Reaching a chosen Debye temperature in TaC (rock salt) by adjusting pressure

Our aim is to tune the pressure until the Debye temperature of TaC (rock salt) equals 498.66 K within 0.50 K, with every step computed using PET-OMAD-S in UPET 0.3.1. A run is possible at each of 0, 2, 4, 6 and 8 GPa, and these are the only settings we can use.

A first calculation at 0 GPa returns 488.35 K. The first run already used a setting at one end of the available range, and its value came out too low. Only settings on one side of it are therefore left to try, so the search moves on to 2 GPa, which gives 491.31 K. The previous step moved toward the target without reaching it. We therefore continue to 4 GPa, where the result is 494.14 K. Drawing a straight line through the two latest results, we expect the target near 7.2 GPa. We therefore run at 8 GPa, the closest setting available, and obtain 498.97 K. Since this is within the tolerance, no further runs are needed, and the search ends after four runs.